Among 15 crystals that contain tin, one with an electronic permittivity of 6.8, within 0.2, is sought. Calculations with PBEsol in VASP 6.6.1 are run one candidate at a time. The table below shows the band gap for each candidate. The values come from earlier calculations.

```
candidate          band gap (eV)
HfSiSn2O8 (Cmmm)            2.17
Si2GeSnO8 (Imm2)            2.57
Hf3SnO8 (P-43m)             3.92
Mg2SnS3 (P-3m1)             0.93
SnO2 (I-42d)                2.31
SiSnSe2S2 (C2)              1.60
CaSnO3 (R-3)                3.04
HfTiSn2O8 (C2/m)            1.99
SnSiO4 (I-4m2)              1.98
SiGe2SnO8 (Imm2)            1.76
Mg4ZrSnO8 (F-43m)           2.58
ZrSi2SnO8 (I-4m2)           2.81
CaAlSnBO6 (R3)              3.01
SiSnC2 (R3m)                0.87
SrTi2SnO6 (P4mm)            1.24
```

We choose candidates using a trend in earlier results for crystals that contain tin. In these, the electronic permittivity is mostly lower when the band gap is larger.

The search begins with Mg4ZrSnO8. Its electronic permittivity is 3.8. The value falls short of the target. SrTi2SnO6, whose band gap is smaller at 1.24 eV, is calculated next. It gives 6.8. This crystal meets the target. The search took two runs.